# Adjusting biaxial strain in the (110) plane to reach a chosen mean nearest-neighbour distance in TiAu4 (I4/m)

The question addressed is which biaxial strain in the (110) plane gives TiAu4 (I4/m) a mean nearest-neighbour distance of 2.878 Å to within 0.002 Å. The answer comes from a series of EAM calculations in LAMMPS. No runs can be made between the listed settings, which are 0, +0.8, +1.6 and +2.4 %.

A first calculation at 0 % yields 2.904 Å.

With the starting setting at the edge of what is available and its result above the target, the search can only proceed in one direction. It moves to +0.8 %, where the calculation returns 2.892 Å.

Drawing a straight line through the two most recent results puts the target near +1.73 %, so the next run uses the closest available setting, +1.6 %, and obtains 2.878 Å.

The value is close enough to the target, and the workflow ends the search at this point.